Volume per atom of crystals of space group Amm2: selection of a candidate

This section searches 11 crystals of space group Amm2 for a volume per atom of 13.079 Å³, with a tolerance of 0.500 Å³. The volume per atom of each candidate is computed in turn with CP2K at the optB88-vdW level.

For all candidates the mean atomic mass is known in advance. The values are:

| candidate | mean atomic mass (u) |
|---|---|
| TaNb2C3 | 67 |
| YIrC2 | 76 |
| Ta2Mo2Si5Ge3 | 76 |
| KNbO3 | 36 |
| KInBrCl | 67 |
| TaNb2P3 | 77 |
| Nb2Mo2Si5Ge3 | 61 |
| InAuBrCl | 107 |
| TaCr2WP4 | 74 |
| WMoO6 | 47 |
| V2Mo2Si5Ge3 | 54 |

The choice was guided by earlier results for crystals of space group Amm2, in which a higher mean atomic mass mostly comes with a larger volume per atom.

The first candidate is V2Mo2Si5Ge3, with a volume per atom of 14.272 Å³. The value is above the target, and WMoO6, with a lower mean atomic mass of 47 u, is tried next. It gives 12.758 Å³. Since the result agrees with 13.079 Å³, this crystal is the one that was looked for.